### Tuning the in-plane stress of Hf8C5 (R-3m) through the biaxial strain in the (0001) plane

The question was which biaxial strain in the (0001) plane brings the in-plane stress of Hf8C5 (R-3m) to 4.2 GPa, give or take 0.9 GPa. I answered it with r2SCAN runs in VASP 6.6.1. We can only run it at -2, -1, +1 and +2 %.

First I tried -2 %. The result was -9.2 GPa. We are too low at this point. It is known that more stretching needs more tensile stress. That points to +1 %, which gives 4.1 GPa. This lies within the tolerance of the target. The search took two runs.